Goal: among 9 crystals of space group Fm-3m, find one with a density of states near the Fermi level of 0.72 states/eV per atom within 0.03 states/eV per atom. Each candidate is calculated in turn with LDA using GPAW 26.7.0.

For guidance, the known mean atomic mass of each candidate appears in the following table.

```
candidate   mean atomic mass (u)
Ba2SbPSe6                     90
Mo3Te                        104
AgW3                         165
Sr2TiMnSe6                    75
Ba2SbPTe6                    119
Li3Ga                         23
GaNi3                         61
Ba2SbPS6                      62
Ba2BiSbS6                     80
```

Among crystals of space group Fm-3m, earlier results show that a higher mean atomic mass mostly goes with a higher density of states near the Fermi level, and the choice follows this.

The first candidate is Mo3Te, and its density of states near the Fermi level comes out as 1.35 states/eV per atom.

Since the result exceeds the target, Li3Ga follows, with a lower mean atomic mass of 23 u, and yields 0.38 states/eV per atom.

Drawing a straight line through the last two points suggests a mean atomic mass of roughly 51 u, so GaNi3 (61 u) is next. It gives 0.73 states/eV per atom.

With a result matching 0.72 states/eV per atom, this crystal is the one looked for. It took three runs.